Selecting from films that contain lanthanum by band gap

Find which of 10 films that contain lanthanum has a band gap within 0.200 eV of 3.182 eV. Each candidate is calculated in turn, using WC in SIESTA 5.4.2. The candidates and their mean nearest-neighbour distances, as found in earlier calculations, are given in the table.

```
candidate        crystal structure                    film  mean nearest-neighbour distance (Å)
LaVO4(100)                I4_1/amd                   7.5 Å                                 1.83
LaNbO4(001)                 I4_1/a                   5.7 Å                                 1.95
LaBO3(010)                       –   8 Å, O at the surface                                 1.58
La2Sb(100)                  I4/mmm                   4.6 Å                                 3.21
LaRhGe3(100)                  I4mm                   4.4 Å                                 2.62
LaY2(0001)                       –   9 Å, Y at the surface                                 3.49
La3B3S2O7(010)                   –   8 Å, S at the surface                                 1.64
La3B3Se2O7(010)                  –  8 Å, Se at the surface                                 1.66
La4Y2O9(100)                  C2/m                  13.5 Å                                 2.28
LaOF(11-20)                   R-3m                   4.0 Å                                 2.29
```

In earlier results for films that contain lanthanum, the mean nearest-neighbour distance and band gap mostly move in opposite directions, a larger mean nearest-neighbour distance going with a smaller band gap. This shapes the choice.

The calculation for La4Y2O9(100), taken first, gives 1.932 eV.

The result is too low, so a crystal with a smaller mean nearest-neighbour distance comes next: LaVO4(100), with a mean nearest-neighbour distance of 1.83 Å. It gives 3.120 eV.

That is close enough to the target, so this crystal is the answer.